**How the biaxial strain in the (111) plane is chosen to give AlNi (CsCl type) a wanted volume per atom**

For AlNi (CsCl type), a volume per atom of 12.15 Å³ is wanted, with a tolerance of 0.03 Å³. The biaxial strain in the (111) plane is changed from run to run, and the volume per atom is calculated each time with PET-OMat-S in UPET 0.3.1. Runs are restricted to a fixed set of settings, namely -1.6, -0.8, 0, +0.8 and +1.6 %.

To begin with, a calculation is made at +1.6 %. It gives 12.31 Å³. The result obtained so far is too high. This can be corrected by using the fact that stretching a crystal usually gives it more volume. On that basis +0.8 % is chosen, giving 12.16 Å³. The result is close enough to the target, 12.15 Å³, and no further runs are needed. In total, two runs were made.